### Transverse strain of ZrTaCN (P3m1) as a function of strain along [1-100] under uniaxial stress

The question here is at which strain along [1-100] under uniaxial stress the transverse strain of ZrTaCN (P3m1) comes within 0.050 % of -0.486 %. I answered it with PBEsol calculations in the unnamed code. Calculations are possible at -2.4, -1.2, +1.2 and +2.4 % only, and at no other setting.

I started at -2.4 %, which gives 0.552 %. The current value is too high. From physics, a crystal that is stretched in one direction usually shrinks across it. The next setting is therefore -1.2 %, and there the value is 0.271 %. A straight line through the last two runs reaches the target at about +2.0 %. The nearest setting available is +2.4 %, which gives -0.485 %. That result lies close enough to the target of -0.486 %, and the search stops after three runs.